Finding the strain along [100] under uniaxial stress at which Si5GeN8 (Pm) reaches a chosen band gap

This part asks at which strain along [100] under uniaxial stress the band gap of Si5GeN8 (Pm) comes to 3.78 eV, with a tolerance of 0.01 eV. To answer this, calculations were run with GFN1-xTB in tblite. It should be kept in mind that runs are possible only at -1.6, -0.8, 0, +0.8 and +1.6 %.

At −0.8 %, the first calculation gives 3.95 eV.
This is higher than the target. To see which direction helps, a second run is made at 0 %, with a result of 3.91 eV.
This moved in the right direction, but not by enough. A run further on, at +1.6 %, gives 3.78 eV.
With 3.78 eV at +1.6 %, the target is met, and the search ends after three runs.